### Selection of a crystal with a target volume per atom from crystals that contain calcium

Calculations with r2SCAN in VASP were performed for one candidate at a time, in order to identify among 12 crystals that contain calcium one whose volume per atom is 14.88 Å³, within 0.70 Å³. Each candidate's mean atomic mass, known beforehand, is shown below.

```
candidate    structure  mean atomic mass (u)
CaHgF4          P4/nmm                  52.8
CaY2Se4         spinel                  76.3
Ca4H7F           P-43m                  15.5
CaMgSnPBr3        Pmmm                  64.8
KCa4AsO3         P-6m2                  35.8
BaSrCaMoO6       F-43m                  45.7
Ca2LaRuO6         C2/m                  41.6
KCaZrTaO6        F-43m                  44.7
Ca4H3F5          P-43m                  21.5
Ca2Ni2O5        P4/mmm                  30.8
Sr7CaIn2Bi2       Fmm2                 108.4
Ca2AuN            Cmcm                  72.8
```

The selection was guided by earlier results for crystals that contain calcium, in which a higher mean atomic mass is mostly accompanied by a larger volume per atom.

The search was begun with KCaZrTaO6, for which 13.38 Å³ was obtained. This result is too low, so a candidate with a higher mean atomic mass was taken next: BaSrCaMoO6, with a mean atomic mass of 45.7 u. It gave 14.48 Å³. With this, the sought crystal was found after two runs in total.